### Finding the strain along [0001] under uniaxial stress that gives TiTa2NbCo8 (R3m) the wanted uniaxial stress

Here's a search for the strain along [0001] under uniaxial stress at which TiTa2NbCo8 (R3m) has a uniaxial stress of 5.4 GPa (tolerance 0.6 GPa). All runs are PBEsol, done in the unnamed plane-wave code. Keep in mind that runs are only possible at -1.6, -0.8, +0.8 and +1.6 %, so the answer has to be one of those settings.

First run: −0.8 %, giving −3.1 GPa.

The current value is too low, and more stretching needs more tensile stress. That makes +0.8 % the sensible next step. It gave 3.0 GPa.

Going by a straight line through the previous two points, the target should be near +1.43 %. At +1.6 %, the nearest setting on offer, the result is 5.8 GPa.

That sits within the tolerance of the target, so no further runs are needed. Total: three runs.

Below is the full list of runs, in the same order as they were carried out.

| strain (%) | uniaxial stress (GPa) |
|---|---|
| −0.8 | −3.1 |
| 0.8 | 3.0 |
| 1.6 | 5.8 |